The mean nearest-neighbour distance across crystals of space group Amm2: a search for one value

Among 9 crystals of space group Amm2, we look for one with a mean nearest-neighbour distance of 2.1452 Å, within 0.0200 Å. We calculate candidates one by one with PBEsol in the unnamed code. For each candidate, the table gives the known mean atomic mass.

```
candidate     mean atomic mass (u)
GaIn3As3P                       84
La2AuPt3Si4                    117
SrNb6O16                        39
Au4SiPbBi2P2                   150
Ti5NbO10                        31
Au4SiPbSb2P2                   133
BaCaZr2O6                       46
RbAgB2F8                        31
Au4SiPbAs2P2                   123
```

For crystals of space group Amm2, earlier results link a higher mean atomic mass to a larger mean nearest-neighbour distance in most cases. We let this steer the search.

First we calculate SrNb6O16, which gives a mean nearest-neighbour distance of 1.9615 Å. The result falls short, so we pick GaIn3As3P, whose mean atomic mass is higher at 84 u. We obtain 2.5047 Å. We fit a straight line to the last two results and read off a mean atomic mass of about 54 u. Next is BaCaZr2O6, whose mean atomic mass of 46 u is closest. It gives 2.1406 Å. With this crystal the search is complete after three runs, since it is the one we are looking for.